### Hf2TiTe2Se4 (P3m1): finding the biaxial strain in the (0001) plane that gives the wanted density

Question: at which biaxial strain in the (0001) plane does the density of Hf2TiTe2Se4 (P3m1) reach 6.735 g/cm³, within 0.010 g/cm³? Calculations with rev-vdW-DF2 in CP2K 2026.2 are used to find out. The available settings are 0, +0.8, +1.6 and +2.4 %, and no others can be run.

Starting at 0 %, the calculation gives 6.888 g/cm³. Stretching a crystal usually lowers its density. With the value too high, that points to +0.8 % as the next setting. Result: 6.808 g/cm³. A straight line through the last two runs reaches the target at about +1.53 %. The nearest available setting is +1.6 %, which gives 6.730 g/cm³. That is within the tolerance of the target, so the search stops here.